Among 11 crystals that contain selenium, we looked for a crystal whose maximum zone-centre phonon frequency without LO shift came to 308.7 cm⁻¹, to within 9.0 cm⁻¹, running LDA in CP2K for one candidate at a time.

Earlier calculations had already given us the volume per atom of all the candidates. They are listed here.

| candidate | volume per atom (Å³) |
|---|---|
| Ga2SeS (R3m) | 22.150 |
| Bi2TeSeS (R3m) | 28.042 |
| Bi2SbSe3 (P3m1) | 27.623 |
| Ga2SeS (P-6m2) | 22.167 |
| YBiSe2S (R3m) | 25.812 |
| GeSnTeSe (R3m) | 25.972 |
| Ge3Se2S (Immm) | 20.186 |
| GaSe (R3m) | 23.677 |
| GeSnTeSe (P4/mmm) | 25.722 |
| GeSnSe2S2 (Pm) | 21.528 |
| Pb2SeS (P4/mmm) | 25.820 |

We relied on a trend from earlier results for crystals that contain selenium: a larger volume per atom mostly came with a lower maximum zone-centre phonon frequency without LO shift. The search began with GeSnSe2S2, at 333.2 cm⁻¹. To bring the value down, the next pick had a larger volume per atom. It was Ga2SeS (P-6m2), whose volume per atom was 22.167 Å³, and the result was 350.8 cm⁻¹. The result for Ga2SeS (P-6m2) moved away from the target, against the rule of thumb, so volume per atom was not all that mattered. We went on with the search. With the result above the target, we chose GaSe, which had a larger volume per atom at 23.677 Å³, and got 312.4 cm⁻¹. So this was the crystal we had been looking for.